At what pressure does the volume per atom of MnB (Pnma) come to 7.964 Å³, within 0.006 Å³? Calculations with PBEsol in Quantum ESPRESSO will settle this. The calculations are limited to a fixed set of settings, namely 0, 1.5, 3 and 4.5 GPa, and no values in between are available.

Starting at 0 GPa, we find 8.090 Å³. The value so far is too high. Since pressure lowers the volume per atom, the next setting should lie on the side this indicates, and so we take 1.5 GPa, which gives 8.047 Å³.

If we draw a straight line through the last two points, it meets the target near 4.4 GPa. We take 4.5 GPa, the closest setting we have, and obtain 7.964 Å³. With this the target of 7.964 Å³ is reached within the tolerance, and the search ends after three runs.